The aim is to find the pressure that gives LiICl2 (R-3m) a lattice parameter c of 9.58 Å, to within 0.01 Å. We run calculations with PBE+D3(BJ) in VASP to find it. Only the following settings are possible for the runs: 0, 1.5, 3 and 4.5 GPa.

At 4.5 GPa, the first run gives 9.51 Å. The value so far is too low. We know that pressure usually shortens the lattice parameters. So the next run used 3 GPa. It gave 9.53 Å. Fitting a straight line to the last two runs, we expect the target at about -0.8 GPa. We run at 0 GPa, as close as we can get. The result is 9.58 Å. So the target of 9.58 Å is met within the tolerance. It took three runs.